To locate the biaxial strain in the (0001) plane giving a density of 4.723 g/cm³ (within 0.010 g/cm³) for Zn3SeS2 (P3m1), a series of PBEsol calculations was run in VASP 6.6.1. The grid of settings comprised -1.5, 0, +1.5 and +3 % only.

At 0 %, the initial calculation yielded 4.633 g/cm³. The run so far had given a value that was too low. The next setting, −1.5 %, was taken on the side indicated because stretching a crystal usually lowers its density. It yielded 4.729 g/cm³. The result met the target of 4.723 g/cm³ within the tolerance, so no further runs were made.